The task is to determine the pressure that brings the change in volume per atom of LaAsO4 (I4_1/amd) to -5.1 % within 0.3 %. All runs use LDA in the unnamed code. The accessible settings are limited to 4, 8, 12 and 16 GPa.

Starting at 16 GPa, the calculation gives -9.2 %.
First run at an extreme setting: value too low. Remaining settings are all on one side. Next run: 8 GPa, result -5.3 %.
This is within tolerance of the target, and the search ends.